## A search among crystals of space group P-6m2 that contain oxygen for a given elastic constant C33

Among 11 crystals of space group P-6m2 that contain oxygen, a crystal is sought whose elastic constant C33 lies within 9.0 GPa of 289.5 GPa. The elastic constant C33 is obtained candidate by candidate from r2SCAN calculations in the unnamed code.

For each candidate, the mean nearest-neighbour distance has been determined in earlier calculations. These values are as follows.

```
candidate,mean nearest-neighbour distance (Å)
ScAlBi2O6,2.046
AlGaIn2O6,1.960
LuGaIn2O6,2.065
ScAlIn2O6,2.001
Sc2InCuO4,2.021
ScGaIn2O6,2.032
Al2InCuO4,1.939
CaZnO2,2.167
Ga2InCuO4,1.972
LaScIn2O6,2.170
Y2ScAlO6,2.011
```

Among crystals of space group P-6m2 that contain oxygen, earlier results indicate that a larger mean nearest-neighbour distance mostly goes with a lower elastic constant C33. The selection of candidates is guided accordingly. The search started from AlGaIn2O6, for which the calculated elastic constant C33 is 315.6 GPa. Because the result is too high, a candidate with a larger mean nearest-neighbour distance followed, namely Ga2InCuO4 with 1.972 Å. The calculated value is 449.7 GPa. The outcome for Ga2InCuO4 departs from the rule of thumb, as it moved away from the target. This shows that mean nearest-neighbour distance alone does not decide the matter. The search goes on. As the value is too high, the search moved to a larger mean nearest-neighbour distance, taking LuGaIn2O6 (2.065 Å). The outcome was 256.3 GPa. A straight line through the last two results places the target at a mean nearest-neighbour distance of about 2.049 Å. Of the remaining candidates, ScAlBi2O6 comes nearest, at 2.046 Å, and it gave 236.5 GPa. The result for ScAlBi2O6 did not follow the rule of thumb and moved away from the target. The mean nearest-neighbour distance is therefore not the sole determinant, and the search continues. Since the value falls short of the target, the next candidate was chosen with a smaller mean nearest-neighbour distance. This is ScAlIn2O6, at 2.001 Å, and the result was 293.3 GPa. This identifies the crystal sought, and no further candidates need to be examined.